Which of 8 crystals of space group P-43m that contain sulfur has a longitudinal speed of sound of 3.7 km/s, within 0.1 km/s? Candidates were calculated one at a time with PBEsol in VASP 6.6.1. The candidates, with their mean atomic mass as already known:

| candidate | mean atomic mass (u) |
|---|---|
| NbAg3S4 | 68.1 |
| Cd4Se3S | 89.8 |
| BeHg3S4 | 92.4 |
| Zn3BeS4 | 41.7 |
| Mg3CdS4 | 39.2 |
| Mg3Ag2S4 | 46.3 |
| Rb4SnS4 | 65.4 |
| Be4SeS3 | 26.4 |

Previous results for crystals of space group P-43m that contain sulfur indicated that the longitudinal speed of sound mostly fell as the mean atomic mass rose, those with a higher mean atomic mass having a lower longitudinal speed of sound. The search followed this.

Be4SeS3 came first and gave a longitudinal speed of sound of 7.7 km/s.

Too high, so the search moved to a higher mean atomic mass, choosing Cd4Se3S at 89.8 u. It gave 3.7 km/s.

Cd4Se3S met the target of 3.7 km/s with 3.7 km/s, after two runs.